A target distance to the site's neighbours for HgCdSe2 (Pmn2_1): search over the share of Se replaced by Bi

The share of Se replaced by Bi is sought at which the distance to the site's neighbours of HgCdSe2 (Pmn2_1) reaches 2.801 Å, within 0.004 Å. This is answered by calculations with PBEsol in VASP. Available settings: 0, 6.25, 12.5 and 25 %. No other settings can be run.

The search is started at 0 %. The result is 2.654 Å. Too low a value was returned by the first run. That run had been made at an extreme setting. For this reason the remaining candidates all lie on one side, and 6.25 % is taken next. The result is 2.794 Å.

The step went the right way. It fell short, so 12.5 % is taken next. It gives 2.812 Å. Between 6.25 % and 12.5 %, no further settings are available. The target of 2.801 Å falls between their results, but neither is within the tolerance. The closer value, 2.794 Å, is given by 6.25 %. By a straight line between the two results, the target would be reached at about 8.7 %.